Calculations with the chgnet package, using CHGNet 0.3.0, are employed to determine the biaxial strain in the (110) plane at which the density of Si (diamond) equals 2.239 g/cm³ to within 0.004 g/cm³. Calculations are, however, available only at -1.5, -0.75, 0, +0.75 and +1.5 %, so the answer must be drawn from these settings alone.

At 0 %, the calculation yields 2.291 g/cm³.

It is known that stretching a crystal usually lowers its density. As the result obtained so far is too high, the search moves accordingly to +0.75 %, where the value is 2.266 g/cm³.

A straight line through the last two runs reaches the target at about +1.56 %. The nearest available setting is +1.5 %, which gives 2.242 g/cm³.

As this is within the tolerance of the target, the search is complete, having required three runs in all.